## A target mean nearest-neighbour distance among crystals of space group P-6m2

Among 15 crystals of space group P-6m2, the aim is to find one with a mean nearest-neighbour distance of 2.01 Å, within 0.03 Å, calculating one candidate at a time with SevenNet-0 in SevenNet.

Already known for all candidates, the mean atomic mass is collected in the table below.

| candidate | mean atomic mass (u) |
|---|---|
| InAgPCl | 72 |
| Al2CO | 20 |
| GaCu6Sn | 71 |
| TaCo6Mo | 79 |
| Pt6RhIr | 183 |
| Y2BeP2S | 47 |
| Hf2V | 136 |
| Be3AlBi2P | 72 |
| Ag2BiSb | 137 |
| Sc2CO | 29 |
| LiIr6P4 | 117 |
| Sc2AlInO6 | 33 |
| MnMoCN | 44 |
| Na2AgSbO4 | 42 |
| Co3Cu | 60 |

Earlier results for crystals of space group P-6m2 show that those with a higher mean atomic mass mostly have a larger mean nearest-neighbour distance. This guides the choice among the candidates.

First, LiIr6P4 is calculated, giving a mean nearest-neighbour distance of 2.40 Å.

To bring the value down, the next candidate is Co3Cu, whose mean atomic mass is lower at 60 u. The result is 2.49 Å.

Against the rule of thumb, Co3Cu lands further from the target, which shows that mean atomic mass alone does not decide the outcome. The search goes on. Next comes Al2CO, chosen for its lower mean atomic mass of 20 u because the last result was too high, and it yields 2.01 Å.

With this result inside the tolerance, the search among crystals ends after three runs.